# Searching films that contain potassium for a target ionisation energy

We search 11 films that contain potassium for an ionisation energy of 4.72 eV within 0.10 eV, running PBE in VASP for one candidate after another. For each candidate, the band gap is already known from previous calculations:

```
candidate,crystal structure,film,band gap (eV)
KBrO3(11-20),R3m,6.0 Å,4.7
K2S(111),antifluorite,4.3 Å,1.8
K2Au2GeSe4(001),Fddd,11.8 Å,1.5
KNaSe(100),Pnma,8.1 Å,1.7
KSb(010),P2_1/c,7.1 Å,0.2
KLi2PS4(100),I-42m,9.8 Å,2.6
KYS2(11-20),R-3m,8.1 Å,2.5
Rb2KI3(001),–,"11 Å, Rb at the surface",3.9
KSeClO3(001),–,"7 Å, Se at the surface",1.1
K3P(0001),P6_3/mmc,10.1 Å,0.3
KGdSeO(11-20),R3m,5.8 Å,1.6
```

In earlier results for films that contain potassium, the ionisation energy is mostly higher where the band gap is larger. The search relies on this within these crystals.

The search begins with Rb2KI3(001), whose ionisation energy is 5.48 eV. Since the value is too high, we choose KLi2PS4(100), whose band gap is smaller at 2.6 eV. The result is 5.79 eV. Contrary to the rule of thumb, KLi2PS4(100) moved the result away from the target. The band gap alone does not decide. Since the value is too high, we choose KGdSeO(11-20), whose band gap is smaller at 1.6 eV. The result is 4.06 eV. The last two results, on a straight line, reach the target at a band gap of about 2.0 eV. We take K2S(111) (1.8 eV), the nearest remaining, and get 3.12 eV. This runs against the rule of thumb. The result for K2S(111) lies further from the target, so the band gap does not tell the whole story. Since the value is too low, we choose KYS2(11-20), whose band gap is larger at 2.5 eV. The result is 4.71 eV. The search therefore ends here, with this crystal as the one sought.